**Tuning the mean nearest-neighbour distance of YSc2InN4 (Pmm2) through the biaxial strain in the (001) plane**

The aim of this part of the work was to locate the biaxial strain in the (001) plane for which the mean nearest-neighbour distance of YSc2InN4 (Pmm2) equals 2.248 Å within a tolerance of 0.002 Å. The calculations were carried out with PBEsol in VASP 6.6.1. Since runs are possible only at -2, -1, 0, +1 and +2 %, the answer is restricted to these values.

An initial calculation at 0 % yields 2.260 Å. It is known that stretching a crystal usually moves its atoms apart. As the current result was too high, this pointed to -2 % as the next setting, and the run there gave 2.238 Å. The straight line defined by the last two results crosses the target at approximately -1.1 %, so the next run was made at -1 %, the nearest available setting. It yields 2.249 Å. This value lies within the tolerance, so the search was complete after three runs.